Using GPAW at the PBE level, we searched for the thickness of a hydrogen-capped film with (110) faces giving SiC (zinc blende) a minimum direct gap of 2.87 eV, within 0.04 eV. Only 4.7, 6.2, 7.8 and 9.3 Å can be used as settings for the runs.

A first calculation at 6.2 Å yields 2.45 eV.

This falls short of the target. To find the direction, a second run at 4.7 Å was needed, and it gives 2.86 eV.

So 4.7 Å is the answer, with 2.86 eV, found in two runs.